## Searching among crystals of space group I4mm for a set value of degree of spin polarisation near the Fermi level

Among 8 crystals of space group I4mm, which one has a degree of spin polarisation near the Fermi level of 69.59 %? The tolerance is 2.00 %. Candidates are calculated one after another with AM05 in VASP. Before these calculations, all structures had been relaxed with PBEsol.

The following table gives the mean atomic mass of all candidates. These values were available before the search.

```
candidate  mean atomic mass (u)
Fe2CoNi2                  57.60
CoNi2Mo2                  73.64
ZrTi3CrN5                 35.69
LuVCd                    112.77
Fe4Ni3                    57.07
Ti3CrMoN5                 36.16
HfRuPb2O6                 79.00
HfTi3CrN5                 44.41
```

Within crystals of space group I4mm, the mean atomic masses and degrees of spin polarisation near the Fermi level from earlier results mostly rise together. A higher mean atomic mass thus points to a higher degree of spin polarisation near the Fermi level. This guides which candidate is tried next. Candidate one is CoNi2Mo2. Its calculated degree of spin polarisation near the Fermi level is 49.58 %. The result falls short of the target. So we choose HfRuPb2O6, whose mean atomic mass is higher at 79.00 u. Its result is 70.79 %. The tolerance is met by this crystal. The search took two runs in total.